# Searching crystals of space group C2 for a target volume per atom

The task is to find, among 10 crystals of space group C2, a crystal with a volume per atom of 15.719 Å³, within 0.600 Å³. Each candidate is calculated in turn with PET-MAD-S 1.6 in UPET 0.3.1. For every candidate, the mean atomic mass is already known and listed here.

```
candidate     mean atomic mass (u)
Ge2CO6                       28.14
Si3Ge3P8                     39.28
TaNbN2                       75.47
Ti2SiGe3                     56.95
K2Hg3Ge2S8                   72.11
In2Cu2TeSe2S                 84.29
ZnGa4CdSe8                   77.75
In2Ag2Te3Se                 113.39
Ti2WMoSi4Ge4                 64.87
Ge3Sn3N8                     49.01
```

For crystals of space group C2, earlier results suggest a simple guide: a higher mean atomic mass usually comes with a larger volume per atom.

For Ge3Sn3N8, the first candidate, we obtain 13.071 Å³.

That is too low, so the next candidate should have a higher mean atomic mass: Ti2SiGe3, with 56.95 u. It gives 15.350 Å³.

That matches the target of 15.719 Å³, so this is the crystal we were looking for, found after two runs.